To find a crystal among 9 crystals that contain magnesium whose bulk modulus is 65.76 GPa, within 5.00 GPa, we run r2SCAN+D3(BJ) calculations in the unnamed plane-wave code for one candidate at a time.

For each candidate the formation energy is already known from earlier calculations. These values are collected below.

<table>
<tr><th>candidate</th><th>structure</th><th>formation energy (eV/atom)</th></tr>
<tr><td>Mg2TiSiO6</td><td>R3</td><td>−3.12</td></tr>
<tr><td>CaMgH4O4</td><td>C2/m</td><td>−1.95</td></tr>
<tr><td>K2MgZnF6</td><td>Fm-3m</td><td>−3.24</td></tr>
<tr><td>MgSnO3</td><td>R-3</td><td>−2.37</td></tr>
<tr><td>Mg2HfSiO6</td><td>R3</td><td>−3.19</td></tr>
<tr><td>Mg4Hg2Te3Se3</td><td>P3m1</td><td>−0.88</td></tr>
<tr><td>LiMgBi</td><td>half-Heusler</td><td>−0.34</td></tr>
<tr><td>MgGeN2</td><td>P3m1</td><td>−0.56</td></tr>
<tr><td>MgCdCl4</td><td>C2/m</td><td>−1.81</td></tr>
</table>

For crystals that contain magnesium, a higher formation energy mostly goes with a lower bulk modulus, as earlier results show. We use this to choose among the candidates. For MgSnO3, the first candidate, the result is 164.11 GPa. The value lies above the target, so the next candidate should have a higher formation energy. We choose MgGeN2 (−0.56 eV/atom) and obtain 148.48 GPa. Being above the target, this points to a higher formation energy, so we try LiMgBi at −0.34 eV/atom. It yields 39.33 GPa. Here the search comes to an end without success. According to the guiding rule and the values computed so far, the wanted crystal should have a formation energy from −0.56 eV/atom to −0.34 eV/atom, but no untried candidate lies in that range. The nearest result was that of LiMgBi, 39.33 GPa.